This search asks which of 15 crystals that contain manganese has an effective hole mass of 0.69 mₑ, within 0.08 mₑ. We calculate the effective hole mass with PBE in GPAW 26.7.0, one candidate at a time.

The following table lists the band gap for each candidate, taken from earlier calculations.

| candidate | structure | band gap (eV) |
|---|---|---|
| Mn2PCl | R-3m | 0.80 |
| CaMnI2F2 | R-3m | 1.76 |
| Mg4MnS5 | P3m1 | 0.69 |
| MnCdS2 | C2/m | 0.59 |
| Ba3SrMn4O12 | P-3m1 | 0.54 |
| Mn2BiI | P-6m2 | 0.41 |
| Mn2InCuTe4 | I-42m | 0.79 |
| MgMnSe2 | Cm | 0.87 |
| MgMnSeS | Pmm2 | 0.89 |
| TiMnO3 | R-3 | 1.31 |
| NaMn2InTe4 | I-42m | 1.08 |
| NaMnBi | P4/nmm | 0.39 |
| MnO2 | P4_2nm | 0.48 |
| MnCdTe2 | Pmn2_1 | 0.39 |
| MnZn4S5 | P6_3mc | 0.47 |

In earlier results, crystals that contain manganese whose band gap is larger mostly show an effective hole mass that is larger. The choice of candidates relies on this. First, we calculate NaMn2InTe4 and obtain 1.36 mₑ. That is too high, so the next candidate has a smaller band gap: Mn2InCuTe4, at 0.79 eV. It gives 1.70 mₑ. Against the rule of thumb, Mn2InCuTe4 lands further from the target. The band gap alone does not decide the outcome. Since the value is too high, we move to a smaller band gap and calculate NaMnBi (0.39 eV), which yields 0.27 mₑ. The result falls short of the target. We pick MnCdS2, with a larger band gap of 0.59 eV, and obtain 0.50 mₑ. Since the value is too low, we move to a larger band gap and calculate Mg4MnS5 (0.69 eV), which yields 0.63 mₑ. This crystal meets the target, and the search ends.